## Searching crystals that contain sulfur for a given band gap

We have 10 crystals that contain sulfur and want the one whose band gap is 1.99 eV, give or take 0.09 eV. Using GLLB-SC in GPAW, we compute the band gap candidate by candidate. The geometries come from an earlier relaxation with r2SCAN. The mean atomic mass is already known for every candidate, as listed below.

| candidate | structure | mean atomic mass (u) |
|---|---|---|
| Zn3Cd3TeS5 | P3m1 | 68.4 |
| ZnBe5Cd3Hg3S12 | P31m | 59.8 |
| NbCu3Se3S | R3m | 69.1 |
| ZnS | zinc blende | 48.7 |
| TlS | I4/mcm | 118.2 |
| CdPbS2 | P3m1 | 95.9 |
| Zn3SeS2 | P3m1 | 56.5 |
| BaCSNCl | P2_1/m | 46.2 |
| Cd4SeS3 | Pmm2 | 78.1 |
| Be2CdHgS4 | P3m1 | 57.4 |

Earlier results for crystals that contain sulfur show that those with a higher mean atomic mass mostly have a smaller band gap. We use this to guide the choice. The first candidate, ZnS, comes out at 3.65 eV. That is too high, so next we take a crystal with a higher mean atomic mass: NbCu3Se3S, whose mean atomic mass is 69.1 u. It gives 2.34 eV. The last two results, joined by a straight line, suggest a mean atomic mass of about 74.6 u. Nearest among the rest is Cd4SeS3 with 78.1 u, and it comes out at 1.94 eV. That is within the tolerance, so the search is over.